**Finding the pressure that gives PbS (rock salt) a chosen elastic constant C11**

Our target is an elastic constant C11 of 135.7 GPa for PbS (rock salt), with a tolerance of 2.0 GPa. The setting we vary is the pressure, and each run uses PET-OMAD-S in UPET 0.3.1. In this workflow the setting can take the values 0, 1, 2 and 3 GPa and nothing in between.

At 1 GPa, the first calculation gives 146.7 GPa. The result lies above the target. A second run at 3 GPa is needed to find the direction, and it gives 171.0 GPa. A linear estimate based on the last two runs points to about 0.1 GPa. At 0 GPa, the closest setting available, we obtain 136.2 GPa. The result is within the tolerance, which ends the search.